I search 10 crystals that contain magnesium for a minimum direct gap of 4.30 eV ± 0.10 eV, calculating one candidate after another with HSEsol in VASP 6.6.1. I used structures that had already been relaxed with PBE. Known values of the mean atomic mass for the candidates:

| candidate | structure | mean atomic mass (u) |
|---|---|---|
| CaMg7Ge4 | P-43m | 41.7 |
| MgZn2SeS2 | P3m1 | 49.7 |
| MgSnN2 | P-4m2 | 42.8 |
| MgSiO3 | R3c | 20.1 |
| MgCuP | Pnma | 39.6 |
| Mg3CdO4 | Pm-3m | 31.2 |
| MgSnO2 | P4/nmm | 43.8 |
| MgTe | NiAs type | 76.0 |
| Mg4HfN4 | P-43m | 36.9 |
| MgAlGaO4 | R3m | 26.4 |

I rely on a trend from earlier results for crystals that contain magnesium: those whose mean atomic mass is higher mostly have a minimum direct gap that is smaller.

The first candidate is MgSnN2, and its minimum direct gap comes out as 1.80 eV.

Since the value falls short, I move to a lower mean atomic mass and choose MgSiO3 (20.1 u). The result is 7.01 eV.

A straight line through the last two results puts the target at a mean atomic mass of about 31.9 u. Of those left, Mg3CdO4 comes nearest (31.2 u), and it gives 4.38 eV.

This crystal fits the requirement. Search complete.